Which of 14 crystals that contain nitrogen has a transverse speed of sound of 3.443 km/s, within 0.100 km/s? The transverse speed of sound is calculated with PET-MAD-S 1.6 in UPET 0.3.1, one candidate at a time.

The table below lists the volume per atom of every candidate, taken from earlier calculations.

```
candidate	structure	volume per atom (Å³)
Ga2InN3	P3m1	12.746
Zr4Hf3N7	C2/m	11.939
Zr4HfV2N7	Cm	11.166
Ti4MoC2N3	R3m	9.873
TaNb2VN4	Pmm2	10.337
Sc3Al2N5	Immm	10.096
YSc4AlN6	C2/m	11.428
Y2Sc2Al3N7	R-3m	10.905
Hf2SnN4	Imma	13.116
HfVSiN	R3m	13.177
Al2InSbN4	Pm	13.386
ZrHf3Nb4N8	P-6m2	11.125
Nb2VCN2	P3m1	10.362
Ga2InN3	I-4m2	12.678
```

The choice is guided by earlier results for crystals that contain nitrogen, where a lower transverse speed of sound is mostly found together with a larger volume per atom.

We start with Nb2VCN2. Its transverse speed of sound comes out as 5.119 km/s. The result is too high, so the search moves to a larger volume per atom. For Zr4Hf3N7, with 11.939 Å³, the value is 3.653 km/s. That is too high, so the next candidate should have a larger volume per atom: Ga2InN3 (I-4m2), with 12.678 Å³. It gives 3.648 km/s. Since the result is too high, we pick a crystal with a larger volume per atom, namely Ga2InN3 (P3m1) (12.746 Å³), and get 3.563 km/s. With the value above the target, Hf2SnN4 is chosen for its larger volume per atom of 13.116 Å³. It yields 3.098 km/s. The search ends here with no crystal found. The results and the guiding rule indicate that reaching the target of 3.443 km/s would need a volume per atom between 12.746 Å³ and 13.116 Å³. None of the remaining candidates has a volume per atom in that interval. Closest was Ga2InN3 (P3m1), at 3.563 km/s.